For YPt (Pnma), the strain along [001] under uniaxial stress is sought at which the transverse strain equals 0.707 % to within 0.100 %. The calculations employ r2SCAN and were run in VASP 6.6.1. It should be noted that results can be obtained only at -2.4, -1.2, +1.2 and +2.4 %.

The initial run was made at −1.2 % and produced 0.459 %. The value obtained so far is too low. Since a crystal that is stretched in one direction usually shrinks across it, the next run was made at −2.4 %, which gives 0.939 %. Although the target of 0.707 % lies between the results of the neighbouring settings −2.4 % and −1.2 %, neither result is within the tolerance, and the search concludes here. The closest is −2.4 %, with 0.939 %. A linear estimate between the two results puts the target near −1.8 %.